# Choice of strain along [0001] under uniaxial stress for a required volume per atom in CdHgAsBr (R3m)

Task: find the strain along [0001] under uniaxial stress at which the volume per atom of CdHgAsBr (R3m) reaches 30.628 Å³, within 0.030 Å³. Calculations use PBEsol in Quantum ESPRESSO. Results can be obtained only for -3.6, -2.4, -1.2 and 0 %.

Run 1 at 0 % gives 30.834 Å³. The value so far is too high. Since stretching a crystal usually gives it more volume, the next setting is -1.2 %. It gives 30.621 Å³. The result is close enough to 30.628 Å³. The search ends here, after two runs. By interpolation, the setting for exactly 30.628 Å³ is about -1.16 %.